The aim is to find, among 12 crystals of three elements, a crystal whose extinction coefficient at 193 nm is 1.76 to within 0.07. Candidates were calculated one after another using r2SCAN+rVV10 in VASP 6.6.1.

Values of the band gap from earlier calculations are available for all candidates and are shown in the table.

| candidate | structure | band gap (eV) |
|---|---|---|
| GePb5O8 | P-1 | 2.627 |
| BiFeO3 | P4mm | 1.632 |
| CdHgS2 | P4/mmm | 0.000 |
| Lu2Ge2O5 | P-3m1 | 0.732 |
| Mn3MoO6 | R-3 | 0.272 |
| CsCdF3 | cubic perovskite | 4.065 |
| Sc2Ge2O5 | P-3m1 | 1.093 |
| RbCdF3 | cubic perovskite | 3.858 |
| GeSnO3 | R-3 | 2.978 |
| Al2PN | Amm2 | 0.587 |
| LaFeO3 | P4mm | 1.588 |
| Lu3ScSb4 | Pm-3m | 0.000 |

Among crystals of three elements, a larger band gap has in earlier results mostly gone together with a lower extinction coefficient at 193 nm, and the search makes use of this. Starting with CsCdF3, the result is 0.17. The next candidate is Lu2Ge2O5, selected for its smaller band gap of 0.732 eV, since the previous value was too low. Its result is 1.19. The value lies below the target. CdHgS2, whose band gap is smaller at 0.000 eV, is therefore calculated next and gives 1.72. The result falls within the tolerance, so this crystal is the one that was looked for, and the search ends after three runs.